**Finding the biaxial strain in the (001) plane that gives Pt2SiGe (Pmma) a chosen volume per atom**

Calculations with PBEsol in VASP are used to find at which biaxial strain in the (001) plane the volume per atom of Pt2SiGe (Pmma) equals 14.66 Å³, within 0.04 Å³. Calculations are available only at -2, -1, 0, +1 and +2 %.

The first run, at +2 %, gives 15.43 Å³. The value found up to this point is too high. Stretching a crystal usually gives it more volume, so the search moves to 0 %, where the result is 15.03 Å³.

Drawing a straight line through the last two results puts the target near −1.8 %. The run is made at −2 %, the nearest available setting, and gives 14.67 Å³. The result is within the tolerance, and with that the search is complete after three runs.

Each of the runs described so far appears in the table below, in the order in which it was carried out.

| strain (%) | volume per atom (Å³) |
|---|---|
| 2 | 15.43 |
| 0 | 15.03 |
| −2 | 14.67 |